The mean nearest-neighbour distance of TiN (rock salt) should come to 2.080 Å, within 0.002 Å. The question is which biaxial strain in the (001) plane achieves this, and GFN1-xTB calculations in tblite settle it. The calculations could be run only at 0, +0.75, +1.5 and +2.25 %.

We start at 0 %. The result is 2.093 Å. The first run sat at one end of the range of settings, and its result came out too high. That leaves settings on one side only. The next run, at +1.5 %, gives 2.065 Å. A straight line through the last two runs reaches the target at about +0.70 %. The nearest available setting is +0.75 %, which gives 2.079 Å. That counts as a match for 2.080 Å. The search stops after three runs.

For reference, the following table collects each run from the text in its original order.

\begin{tabular}{lr}
\hline
strain (\%) & mean nearest-neighbour distance (Å) \\
\hline
0 & 2.093 \\
1.5 & 2.065 \\
0.75 & 2.079 \\
\hline
\end{tabular}